At which biaxial strain in the (0001) plane does the volume per atom of Ga2SbP (R3m) come to 24.049 Å³, within 0.060 Å³? This is determined here with revTPSS calculations carried out in VASP. It should be kept in mind that the runs are restricted to the settings -3, -2, -1 and 0 %.

Starting at −3 %, the calculation returns 23.322 Å³. Stretching a crystal usually gives it more volume, as is known from physics. With the current value too low, this fixes the side on which the next setting lies, and −2 % was therefore run. Its result was 23.686 Å³.

A straight line through the last two results reaches the target at about −1.0 %. The nearest available setting is −1 %, which gives 24.058 Å³. With this result the target of 24.049 Å³ is met within the tolerance, and the search ends.

The runs discussed so far are summarised in the table below, which keeps the order in which they were performed.

| strain (%) | volume per atom (Å³) |
|---|---|
| −3 | 23.322 |
| −2 | 23.686 |
| −1 | 24.058 |